# Searching crystals of space group Pm for a target minimum direct gap

Among 11 crystals of space group Pm, one with a minimum direct gap of 4.42 eV (tolerance 0.04 eV) is sought. Each candidate is calculated separately, HSE06@PBE in GPAW 26.7.0. The calculations used structures previously relaxed with rVV10. The mean atomic mass is already known for every candidate:

```
candidate     mean atomic mass (u)
Ge4TeSeSO                       68
BiSbAs2O8                       51
Ge2Pb2TeSe2S                   110
Sn2Pb6Te3Se5                   141
Ge3SnSe2S2                      70
Ge4Se3S                         70
Sn4TeSeSO                       91
Pb4TeSeSO                      135
Pt2Sn2Se5S3                     93
Sn4TeSeS2                       93
GeSnTeSe                        99
```

The choice of candidates follows a trend seen earlier for crystals of space group Pm. Those with a higher mean atomic mass mostly have a smaller minimum direct gap.

The search starts at Sn4TeSeS2, which gives a minimum direct gap of 1.05 eV. The result is too low. Moving to a lower mean atomic mass, Ge4TeSeSO at 68 u gives 1.01 eV. Ge4TeSeSO went the wrong way despite its mean atomic mass, so the mean atomic mass alone does not decide. Continuing. To bring the value up, BiSbAs2O8 is chosen for its lower mean atomic mass (51 u). Result: 4.40 eV. This crystal meets the target within the tolerance. The search stops here.